The question is which of 15 crystals that contain vanadium has a maximum zone-centre phonon frequency without LO shift of 291 cm⁻¹, within 20 cm⁻¹. The maximum zone-centre phonon frequency without LO shift is calculated for one candidate at a time with PET-OMat-S in UPET.

The volume per atom of each candidate is known from earlier calculations and is listed below.

| candidate | volume per atom (Å³) |
|---|---|
| HfVO4 (P2_12_12) | 11.35 |
| NbV3O8 (Cmmm) | 10.94 |
| TaNbVN3 (P-6) | 10.91 |
| Hf2VCN2 (P3m1) | 11.00 |
| VCrBi2 (P-3m1) | 23.06 |
| VMnC2 (Amm2) | 8.07 |
| Ta5V2SiC6 (R3m) | 11.46 |
| VCrP8 (C2) | 15.37 |
| VWN2 (C2/c) | 9.53 |
| Zr2V2SiGe (P4mm) | 16.72 |
| KV2SbO8 (R-3) | 16.82 |
| V2MnCuSe7 (C2) | 23.90 |
| Sc2VS4Cl2 (I4/mmm) | 28.62 |
| VCr3C4 (Pmmm) | 8.57 |
| VZn2Ge2 (Imm2) | 17.29 |

The choice is guided by earlier results for crystals that contain vanadium. In these, crystals with a larger volume per atom mostly have a lower maximum zone-centre phonon frequency without LO shift. I start with Hf2VCN2, which gives 640 cm⁻¹. Above target. The next choice is VCrBi2, with a larger volume per atom of 23.06 Å³, giving 215 cm⁻¹. The result is below the target. I turn to a crystal with a smaller volume per atom, VZn2Ge2 (17.29 Å³), which gives 271 cm⁻¹. This is the crystal that was looked for, so the search ends here.